Which of 12 crystals of space group R-3m that contain silver has a Fermi velocity of 3.816 ×10⁵ m/s, within 0.400 ×10⁵ m/s? We calculate the Fermi velocity for one candidate at a time, using r2SCAN in VASP 6.6.1. We start from values found in earlier calculations. The following table gives the mean nearest-neighbour distance for each candidate.

| candidate | mean nearest-neighbour distance (Å) |
|---|---|
| GaAgTe2 | 2.893 |
| NbAg | 2.832 |
| NiAg | 2.687 |
| AgRu | 2.724 |
| AgAu | 2.897 |
| TlAgO2 | 2.122 |
| CuAg | 2.709 |
| SrGaAg2 | 2.828 |
| CoAg | 2.687 |
| AgSbTe2 | 3.027 |
| AgPt | 2.792 |
| AgSn | 2.956 |

We can make use of earlier results for crystals of space group R-3m that contain silver. In those, the mean nearest-neighbour distance and the Fermi velocity mostly rise together, so a larger mean nearest-neighbour distance points to a higher Fermi velocity.

Our first calculation is for NbAg. The Fermi velocity is 6.114 ×10⁵ m/s. We are above the target, so the next crystal should have a smaller mean nearest-neighbour distance. CuAg fits, with 2.709 Å, and gives 12.901 ×10⁵ m/s. This is a setback. CuAg lands further from the target, contrary to the rule of thumb, which shows that the mean nearest-neighbour distance is not the only factor. We keep searching. We are above the target, so the next crystal should have a smaller mean nearest-neighbour distance. TlAgO2 fits, with 2.122 Å, and gives 2.094 ×10⁵ m/s. The result falls short of the target. So we look for a larger mean nearest-neighbour distance and take NiAg, with 2.687 Å. Its result is 3.994 ×10⁵ m/s. That value is near enough to the target, and we stop here with this crystal.